Given 14 crystals of space group R-3, we look for one whose minimum direct gap equals 4.816 eV within 0.200 eV, calculating candidates one by one with HSE06@PBE in GPAW. The crystal structures were relaxed beforehand with r2SCAN. The candidates and their known mean atomic masses:

| candidate | mean atomic mass (u) |
|---|---|
| CdSnO3 | 55.8 |
| AgNbO3 | 49.8 |
| CsAuC2N2 | 63.7 |
| NaAuC2N2 | 45.3 |
| CsSbF6 | 46.1 |
| HfTeH2O6 | 40.4 |
| LuSbO3 | 68.9 |
| LiBiO3 | 52.8 |
| GaInO3 | 46.5 |
| CaSnB2O6 | 27.6 |
| BaSnB2O6 | 37.4 |
| LaSn2BiO6 | 68.1 |
| ZnSnO3 | 46.4 |
| LiAsO3 | 26.0 |

Among crystals of space group R-3, a higher mean atomic mass mostly goes with a smaller minimum direct gap, according to earlier results. The search uses this rule.

1. We begin with CsAuC2N2 and obtain 4.312 eV.
2. The result falls short of the target. We therefore choose CdSnO3, whose mean atomic mass is lower (55.8 u), and obtain 2.763 eV.
3. The result for CdSnO3 moved away from the target, against the rule of thumb. The mean atomic mass is therefore not the only factor. The search continues. With the result below the target, the search moves to a lower mean atomic mass and takes HfTeH2O6 (40.4 u), which gives 4.863 eV.

Since this agrees with the target 4.816 eV, the crystal sought has been found.